At which biaxial strain in the (001) plane does the density of Y2Sc2AlInN6 (P2/m) reach 6.11 g/cm³, within 0.03 g/cm³? I answer this with PET-OMAD-S+D3(BJ) calculations in UPET. Runs were possible only at -4.5, -3, -1.5 and 0 %, so the answer is limited to these settings.

At -3 %, the first result is 6.05 g/cm³. So far the result is too low, and stretching a crystal usually lowers its density. I therefore tried -4.5 % next and got 6.20 g/cm³. I could not find a setting within the tolerance. -4.5 % and -3 % are adjacent settings whose results bracket 6.11 g/cm³, yet both miss it. -3 % comes closest, at 6.05 g/cm³. Interpolating linearly between them puts the target at about -3.6 %.